## Tuning the band gap of Ti3GeO8 (R3m) by biaxial strain in the (0001) plane

Calculations with LDA, carried out in CP2K, are used to find the biaxial strain in the (0001) plane at which Ti3GeO8 (R3m) has a band gap of 3.449 eV, to within 0.005 eV. At settings other than 0, +1.2, +2.4 and +3.6 %, no runs could be done.

The calculation at 0 % serves as a starting point and gives 3.498 eV. The value from the first run is too high, and that run used the extreme setting. Accordingly, the search continues on the one remaining side with +2.4 %, which gives 3.452 eV. With this value the tolerance is met, and the search is complete.